Runs with PBE in GPAW 26.7.0 search for the biaxial strain in the (10-10) plane that brings the density of AlN (wurtzite) to 3.13 g/cm³, within 0.01 g/cm³. The available settings are 0, +1, +2 and +3 %, and nothing in between can be run.

At 0 %, the first result is 3.18 g/cm³. So far the result is too high, and stretching a crystal usually lowers its density. That points to +2 %, which gives 3.09 g/cm³. From the last two runs, a linear estimate gives roughly +1.1 %. +1 % is the nearest setting on offer, and it yields 3.13 g/cm³. That is within the tolerance of the target, so the search ends.

For reference, the runs in the order they were carried out:

```
strain (%),density (g/cm³)
0,3.18
2,3.09
1,3.13
```